**How the strain along [001] under uniaxial stress can be chosen to give Ta2O5 (Pmmn) a set density**

Our aim is to find the strain along [001] under uniaxial stress at which Ta2O5 (Pmmn) has a density of 7.675 g/cm³, within 0.008 g/cm³. To this end we carry out a series of PBEsol calculations in VASP. We should keep in mind that runs are possible only at -1.5, -0.75, 0, +0.75 and +1.5 %.

Our first run is made at 0 % and returns 7.584 g/cm³.

We know that stretching a crystal usually lowers its density. With the current value too low, this points us toward −0.75 %, and the run there gives 7.631 g/cm³.

A straight line through the last two runs reaches the target at about −1.45 %. The nearest available setting is −1.5 %, which gives 7.680 g/cm³.

This meets the target of 7.675 g/cm³ within the tolerance, which brings the search to an end.